We seek the biaxial strain in its plane at which Mo2Te3S (single layer) attains a mean nearest-neighbour distance of 2.556 Å to within 0.002 Å, determining it through PBEsol calculations in VASP 6.6.1. It should be kept in mind that the available settings are limited to 0, +1.2, +2.4 and +4.8 %.

At 0 %, the initial calculation yields 2.548 Å.
The result so far was too low, and since stretching a crystal usually moves its atoms apart, the next run used +1.2 %, which gave 2.555 Å.
This value is within the tolerance of the target, so no further runs were needed, and the search was complete after two runs.